Calculations (optB88-vdW, CP2K) are used to find at which biaxial strain in the (0001) plane the effective hole mass of W2TeSe3 (P3m1) equals 1.069 mₑ, to within 0.006 mₑ. No settings other than -0.5, 0, +0.5 and +1 % can be run.

The search begins at 0 %, which gives 1.029 mₑ. Below target. To learn the direction, -0.5 % is tried next: 1.072 mₑ. The result lies within the tolerance of the target, so the search was ended after two runs.